The question was which share of Ce replaced by Hf brings the electronic permittivity of CeO2 (fluorite) to 6.69, give or take 0.10. I answered it with PBEsol runs in VASP 6.6.1. We can only run it at 0, 25, 50, 75 and 100 %.

I started at 75 %. That gave 5.98.

The value was too low. With one point I didn't know the direction, so I tried 100 %. That gave 5.32.

Drawing a straight line through the last two points gives about 48 %. The closest I could run was 50 %, which gave 6.67.

This lies within the tolerance of the target. The search took three runs.